At what share of Ga replaced by Al does the band gap of AgGaS2 (I-42d) reach 2.842 eV, to within 0.040 eV? We answer this with calculations using HSE06 in VASP 6.6.1. The set of available settings is limited to 0, 25, 50, 75 and 100 %.

We start at 25 %, which gives 2.476 eV.

Since the value is too low and one run cannot indicate the direction, we try 0 % next. This gives 2.270 eV.

A straight line through the last two runs reaches the target at about 69 %. The nearest available setting is 75 %, which gives 2.920 eV.

The results at 25 % and 75 % bracket the target. A run at 50 %, in between, gives 2.730 eV.

The search ends without a match. Settings 50 % and 75 % are neighbours and their results lie on either side of 2.842 eV, but both miss the tolerance. Of the two, 75 % comes closest with 2.920 eV. Joining the two results with a straight line gives an estimate of about 65 % for the target.